We are looking for a crystal among 8 crystals of space group P3m1 that contain carbon with an elastic constant C11 of 118.74 GPa, give or take 20.00 GPa. Each candidate is calculated in turn with MACE-MPA-0 in MACE. From previous calculations, we already know the formation energy of every candidate. They are listed below.

```
candidate    formation energy (eV/atom)
Zr2Nb4C3N3                      -0.9268
TaWMo2C4                        -0.1349
TiTaNbC3                        -0.7261
TiTa4NbC2N4                     -0.8252
Si2GeC3                         -0.0408
Ge3Sn5C4                         0.5411
NbSi3Ge2C2                       0.0561
GeSnPb7C7                        1.2190
```

The choice is guided by a trend seen in earlier results for crystals of space group P3m1 that contain carbon: the ones with a higher formation energy mostly have a lower elastic constant C11. The first candidate, Si2GeC3, gives 415.80 GPa. Too high, so the next candidate should have a higher formation energy. We take GeSnPb7C7 (1.2190 eV/atom) and get 123.65 GPa. So this crystal matches within the tolerance, and the search stops here.